To answer at which strain along [0001] under uniaxial stress the density of SiC (wurtzite) reaches 3.13 g/cm³ within 0.01 g/cm³, runs with MACE-MPA-0 in MACE 0.3.16 are carried out. Within this work, runs are possible at -3, -1.5, 0, +1.5 and +3 % and at no other settings.

First, +3 % is tried, giving 3.06 g/cm³. It is known that stretching a crystal usually lowers its density. With the present value too low, the next run therefore uses 0 %, which yields 3.13 g/cm³. Here the tolerance is met, and the search stops after two runs in total.